## Mean nearest-neighbour distance among crystals of space group Cmcm

The target is a mean nearest-neighbour distance of 1.4807 Å, within 0.0700 Å. The candidates are 16 crystals of space group Cmcm. They are calculated one after the other with PBE in SIESTA. Already known for all candidates is the mean atomic mass, listed here:

```json
[
  {"candidate": "NaMgVO4", "mean atomic mass (u)": 23},
  {"candidate": "ScZr3N", "mean atomic mass (u)": 67},
  {"candidate": "CaTi2O4", "mean atomic mass (u)": 29},
  {"candidate": "LaAu", "mean atomic mass (u)": 168},
  {"candidate": "TlPbI3", "mean atomic mass (u)": 158},
  {"candidate": "Mg3CdF8", "mean atomic mass (u)": 28},
  {"candidate": "CsKCl2", "mean atomic mass (u)": 61},
  {"candidate": "La3ReO8", "mean atomic mass (u)": 61},
  {"candidate": "NaLiH4Cl2O2", "mean atomic mass (u)": 14},
  {"candidate": "CdSn2O5", "mean atomic mass (u)": 54},
  {"candidate": "MgCrO4", "mean atomic mass (u)": 23},
  {"candidate": "LiTaO3", "mean atomic mass (u)": 47},
  {"candidate": "InPbI3", "mean atomic mass (u)": 141},
  {"candidate": "Ti2Pd3", "mean atomic mass (u)": 83},
  {"candidate": "InCd2O", "mean atomic mass (u)": 89},
  {"candidate": "NaHO", "mean atomic mass (u)": 13}
]
```

Earlier results for crystals of space group Cmcm show that a higher mean atomic mass mostly goes with a larger mean nearest-neighbour distance. This guides the choice among these candidates. For the first candidate, InCd2O, the mean nearest-neighbour distance is 2.5482 Å. Above target. We move to a lower mean atomic mass and calculate NaHO, at 13 u. This gives 1.4364 Å. This is within the tolerance. The search is complete.